The task is to find the biaxial strain in its plane at which ZrSn2S6 (single layer) has a mean nearest-neighbour distance of 2.5901 Å, give or take 0.0009 Å. We use PBE in Quantum ESPRESSO and try one setting after another. Only -1, -0.5, 0, +0.5 and +1 % are available as settings for the runs, and any answer must be chosen from among them.

The first run is made at 0 % and gives a value of 2.5818 Å.

Because the current value is too low, we need to push it the other way. Here a basic physical fact helps: stretching a crystal usually moves its atoms apart. Following it, we choose +0.5 % and obtain 2.5861 Å.

The last two runs define a straight line that crosses the target at around +0.97 %. At +1 %, the closest setting to that, the result is 2.5905 Å.

That result is close enough to the target, 2.5901 Å, and the search ends after three runs.

All the runs from this walk-through are gathered in the next table, listed from first to last.

| strain (%) | mean nearest-neighbour distance (Å) |
|---|---|
| 0 | 2.5818 |
| 0.5 | 2.5861 |
| 1 | 2.5905 |